## Matching a target formation energy within a set of crystals that contain sulfur

The target is a formation energy of −0.7244 eV/atom ± 0.0300 eV/atom. Among 13 crystals that contain sulfur, candidates are calculated one by one using PBE (unnamed code). The candidates and their known mean atomic mass:

```
candidate,mean atomic mass (u)
Al3Ga2InTe4S4 (Pm),69.6
Li2GeS3 (Cc),30.4
Mg5SeS4 (R3m),32.9
Ni3SnPbS2 (R-3m),80.9
Zn3Pb3TeSe3S2 (P31m),103.9
Cr2CdS4 (spinel),49.2
Ta3SeS3 (Cm),102.6
MgHg2SeS2 (P3m1),94.8
Zn4CdSe2S3 (Cm),62.8
HgSO4 (F-43m),49.4
La2BeSb2S (P-6m2),93.7
Ca2CdHgS4 (P3m1),65.2
Lu3Sc5S (P-62m),86.9
```

The selection is guided by earlier results for crystals that contain sulfur: in these, mean atomic mass and formation energy mostly increase together. Initial candidate: Li2GeS3, with −0.9111 eV/atom. The last value lies below the target. Moving to a higher mean atomic mass, HgSO4 (49.4 u) is calculated, and −0.8350 eV/atom is obtained. A linear estimate in mean atomic mass gives about 77.0 u. The best match left is Ni3SnPbS2 (80.9 u), with −0.3489 eV/atom. Linear estimate: mean atomic mass of about 56.6 u. Among the remaining candidates, Zn4CdSe2S3 (62.8 u) is nearest and yields −0.7364 eV/atom. This crystal is therefore identified as the one sought, and no further candidates are examined.